### Finding the biaxial strain in the (001) plane that gives Cs2IBr (P4/mmm) the wanted density

Using PBE in ABINIT 10.8.3, I search for the biaxial strain in the (001) plane at which the density of Cs2IBr (P4/mmm) equals 4.32 g/cm³, within 0.01 g/cm³. The settings at which I am able to carry out runs are -1.5, -1, -0.5 and 0 %.

At 0 % the calculation gives 4.22 g/cm³. My result is too low at this point. Since stretching a crystal usually lowers its density, the next setting should be -0.5 %. It gives 4.26 g/cm³. The last step went the right way but not far enough, so I go further, to -1 %. It gives 4.29 g/cm³. Fitting a straight line through the two latest runs, I estimate -1.50 %. At -1.5 %, the closest setting available, the value is 4.33 g/cm³. With this I have reached 4.32 g/cm³ within the tolerance, after four runs in all.